**Screening crystals that contain zirconium for minimum direct gap**

Which of 8 crystals that contain zirconium has a minimum direct gap of 3.75 eV, within 0.10 eV? The minimum direct gap is calculated with rev-vdW-DF2 in CP2K, one candidate at a time.

For each candidate, the mean nearest-neighbour distance is known from earlier calculations:

```
candidate         structure  mean nearest-neighbour distance (Å)
Zr3HfO8                Amm2                                 2.07
SrZrO3     cubic perovskite                                 2.26
LaZrNO2          I2_12_12_1                                 2.19
SrZrN2                 R-3m                                 2.38
ZrHfO4               I4_1/a                                 2.05
ZrPtS4                 P2/m                                 2.46
ZrHfS4                I-4m2                                 2.52
ZrSeS                 P-3m1                                 2.62
```

For crystals that contain zirconium, earlier results link the mean nearest-neighbour distance to the minimum direct gap: where the mean nearest-neighbour distance is larger, the minimum direct gap is mostly smaller. The choice of candidates follows this. For SrZrN2, the first candidate, the minimum direct gap comes out as 0.67 eV. The result falls short of the target. Zr3HfO8, whose mean nearest-neighbour distance is smaller at 2.07 Å, follows and gives 4.18 eV. Too high, so the search moves to a larger mean nearest-neighbour distance. LaZrNO2, with 2.19 Å, gives 2.48 eV. The results so far and the rule guiding the search place the wanted crystal at a mean nearest-neighbour distance between 2.07 Å and 2.19 Å. No untried candidate falls in this range. The closest result was that of Zr3HfO8, at 4.18 eV.